For YScO3 (P6_3/mmc), the pressure is varied until the minimum direct gap is within 0.01 eV of 3.93 eV. All runs use LAK in VASP. Structure relaxation was carried out with PBE prior to the calculations reported here. The data set contains runs at 0, 3, 6 and 9 GPa and at no other settings.

At 9 GPa, the first calculation yields 4.03 eV. Result of the first run, at an extreme setting: too high. Settings on one side are therefore excluded, and 3 GPa is run next. It gives 3.93 eV. This is within the tolerance, and the search ends.